Task: find the strain along [0001] under uniaxial stress at which the volume per atom of Pb3Se2S (P-3m1) reaches 27.314 Å³, within 0.006 Å³. We answer this with PBEsol calculations in GPAW. Pick the setting from this list: -1.5, -1, -0.5 and 0 %. Other values cannot be run.

We start at 0 %. The result is 27.353 Å³. So far the result is too high. We use a known fact here: stretching a crystal usually gives it more volume. This points to −1 %, which gives 27.271 Å³.

We draw a straight line through the last two results. It meets the target at about −0.48 %. We run at −0.5 %, the closest setting we have, and get 27.311 Å³. This lies within the tolerance. The search took three runs.

The following table gives each run from the steps above, in the order they were made.

```
strain (%)  volume per atom (Å³)
0                         27.353
−1                        27.271
−0.5                      27.311
```